## Finding a crystal with a given maximum zone-centre phonon frequency without LO shift among crystals that contain ruthenium

Our goal is a crystal with a maximum zone-centre phonon frequency without LO shift of 536.30 cm⁻¹, allowing 20.00 cm⁻¹ either way. There are 10 crystals that contain ruthenium to choose from, and each calculation, done with PBEsol in the unnamed code, covers one of them. For each candidate, the mean nearest-neighbour distance is known from earlier calculations and is shown in the table.

```
candidate          mean nearest-neighbour distance (Å)
IrRuSi2 (P4/mmm)                                2.5439
ZrNbRuC (P-6m2)                                 2.3457
RuSi (WC type)                                  2.4570
TaNbRuC (P-6m2)                                 2.3088
TiRu2MoN4 (P3m1)                                2.0410
HfNiRuSi2 (I-4m2)                               2.4228
Sr2HfRuO6 (I4/m)                                2.1077
CaRu2O6 (P-31m)                                 1.9751
MnRu (CsCl type)                                2.5547
TiRuGe (P4/nmm)                                 2.5796
```

This trend holds for crystals that contain ruthenium in earlier results: a larger mean nearest-neighbour distance mostly comes with a lower maximum zone-centre phonon frequency without LO shift. It helps us decide which candidate to try.

Our first calculation is for TiRuGe, and it gives a maximum zone-centre phonon frequency without LO shift of 269.57 cm⁻¹. Being below the target, the result points to a smaller mean nearest-neighbour distance. For TaNbRuC (mean nearest-neighbour distance 2.3088 Å), the calculation gave 657.41 cm⁻¹. A straight line through the last two results puts the target at a mean nearest-neighbour distance of about 2.3934 Å. Of the remaining candidates, HfNiRuSi2 comes nearest (2.4228 Å), and it gives 546.55 cm⁻¹. So this crystal is the one we were looking for.